The question addressed is which of 12 crystals of space group P4/mmm that contain tin has a Young's modulus of 192 GPa, within 7 GPa. The Young's modulus is calculated one candidate at a time with PBEsol in VASP 6.6.1.

Values of formation energy from earlier calculations are given below for each candidate.

| candidate | formation energy (eV/atom) |
|---|---|
| Sn2TeSe | -0.334 |
| Cd3SnS4 | -0.508 |
| ZrSnPb2O6 | -2.002 |
| NiPd2Sn | -0.405 |
| InAuSn2 | -0.003 |
| Mg4GeSn | -0.231 |
| Sn2SeS | -0.437 |
| NiAuSn4 | -0.175 |
| Ca6SiSnO2 | -1.627 |
| Sr2ZrSnO6 | -2.855 |
| AlSnS2F | -1.365 |
| Ba2SnPbO6 | -2.034 |

The selection is guided by a trend seen in earlier results for crystals of space group P4/mmm that contain tin: where the formation energy is higher, the Young's modulus is mostly lower.

A first calculation was made for NiAuSn4, giving 37 GPa. To bring the result up, a candidate with a lower formation energy is needed. The next calculation is for Ba2SnPbO6, with a formation energy of -2.034 eV/atom, and gives 198 GPa. This crystal is therefore taken to be the one sought, and the search is concluded after two runs.